# Adjusting biaxial strain in the (11-20) plane to reach a target mean nearest-neighbour distance in InCuO2 (P6_3/mmc)

Calculations at the PBE level in VASP 6.6.1 are used here to find at which biaxial strain in the (11-20) plane the mean nearest-neighbour distance of InCuO2 (P6_3/mmc) equals 1.956 Å, within 0.002 Å. Runs are possible only at the following settings: -1.6, -0.8, 0, +0.8 and +1.6 %.

The first run, at 0 %, gives 1.942 Å. So far the result is too low. It is known that stretching a crystal usually moves its atoms apart. Following this, the search moves to +0.8 % and obtains 1.951 Å. The linear estimate through the last two points is about +1.24 %. At +1.6 %, the nearest setting available, the result is 1.959 Å. No available setting gives a result within the tolerance. The target 1.956 Å falls between the results for +0.8 % and +1.6 %, two neighbours, and +1.6 % comes closest at 1.959 Å. Interpolating in a straight line gives about +1.30 %.